### Which biaxial strain in the (001) plane gives KNbSO2 (P4mm) the wanted band gap

To find the biaxial strain in the (001) plane at which the band gap of KNbSO2 (P4mm) is 1.567 eV, within 0.003 eV, I ran a series of calculations with PBE in SIESTA. Runs are possible only at 0, +1.5, +3 and +4.5 %, so that is the set of settings to choose from.

At +4.5 %, the first calculation came out at 1.490 eV.
Since the starting run sat at the extreme end of the range and its result was already too low, the search could only move the other way. I tried +3 % next and got 1.530 eV.
The last two runs, joined by a straight line, point to about +1.6 %. I ran the nearest setting available, +1.5 %, which came out at 1.559 eV.
Since the last step helped but did not go far enough, I pushed on to 0 %, where the result was 1.576 eV.
The search ended without a match. The target of 1.567 eV lies between the results for the neighbouring settings 0 % and +1.5 %, but neither comes within the tolerance. +1.5 % is the closer one, giving 1.559 eV. Interpolating linearly between the two, the target would be reached at about +0.8 %.